The pressure is sought at which CdPbS2 (P3m1) has a lattice parameter c of 7.824 Å, to within 0.004 Å. The lattice parameter c is calculated with PBE using CP2K. Calculations are available only at the following settings: 0, 0.5, 1, 1.5 and 2 GPa.

At 0 GPa, the first run yields 7.852 Å. It is known that pressure usually shortens the lattice parameters. As the value was too high, the search moved to 0.5 GPa, and the result was 7.827 Å. The run at 0.5 GPa gives 7.827 Å, which meets the target of 7.824 Å. The search took two runs.